**Films that contain niobium screened for a given ionisation energy**

This search looked among 13 films that contain niobium for one with an ionisation energy of 6.38 eV, within 0.20 eV, calculating one candidate after another with HSE06@PBE in GPAW. The crystal structures had been relaxed with PBE beforehand.

Earlier calculations had already given the band gap of every candidate. These values are listed below.

```
candidate,crystal structure,film,band gap (eV)
Na2TaNbO6(11-20),R-3,11.1 Å,4.6
Na2Nb2SO5(10-11),–,"9 Å, S at the surface",4.3
LiNbS2(11-20),P6_3/mmc,8.4 Å,0.5
NbBiO4(010),P2/c,17.2 Å,3.9
NbBO4(110),I4_1/amd,4.4 Å,4.5
NbNO(110),I4_1md,4.2 Å,2.6
MgNb2O6(100),P-42_1m,9.5 Å,5.0
Li2NbBiO6(11-20),R-3,5.3 Å,2.6
Li2NbSbO6(11-20),R-3,10.4 Å,3.9
Nb2O5(100),C2/m,6.5 Å,4.0
Li2Nb2SeO5(10-11),–,"9 Å, Se at the surface",3.4
NbGaO4(100),Cmmm,13.1 Å,3.1
NaNbS2(10-10),P6_3/mmc,5.9 Å,0.6
```

For films that contain niobium, a larger band gap had mostly gone with a higher ionisation energy in earlier results, and this was used to decide which candidate to try. First, NbBiO4(010) was calculated: 7.69 eV. This was too high, so a crystal with a smaller band gap came next: NbNO(110), whose band gap was 2.6 eV. It gave 6.46 eV. That result was within the tolerance, and the search among the crystals ended with this one.